### The pressure at which ZrTiPd2Sn2 (P-4m2) reaches a given density

The runs below search for the pressure that gives ZrTiPd2Sn2 (P-4m2) a density of 8.153 g/cm³, allowing 0.020 g/cm³ either way. They were done with PBE in VASP. The data set contains runs for 0, 2, 4 and 6 GPa, and for no other settings.

A first run is made at 2 GPa. It gives 7.929 g/cm³. Because pressure raises the density, a value that is too low tells us which side to search next. The next setting is 4 GPa, with a result of 8.051 g/cm³. Following a straight line through the two most recent runs, the target would be met at roughly 5.7 GPa. At 6 GPa, the nearest setting, the result is 8.166 g/cm³. This meets the target of 8.153 g/cm³ within the tolerance. The search took three runs in total.